The question addressed here is which share of Sc replaced by Al gives Sc2O3 (R-3c) a band gap of 6.0 eV, with a tolerance of 0.1 eV. The answer is obtained from HSE03 calculations in VASP. Prior to these calculations, all structures were relaxed with PBEsol. Runs can be carried out at 0, 25, 50, 75 and 100 % only.

The search begins at 50 %, where the result is 6.4 eV. As the value is too high and its dependence on the setting is not yet known, the next run is made at 75 %, with the result 6.9 eV.

On a linear estimate from the last two runs, the target lies near 30 %. The closest setting available is 25 %, and the result there is 6.0 eV. As this lies within the tolerance, the search terminates here.

For reference, all runs described above are summarised below in chronological order.

| share replaced (%) | band gap (eV) |
|---|---|
| 50 | 6.4 |
| 75 | 6.9 |
| 25 | 6.0 |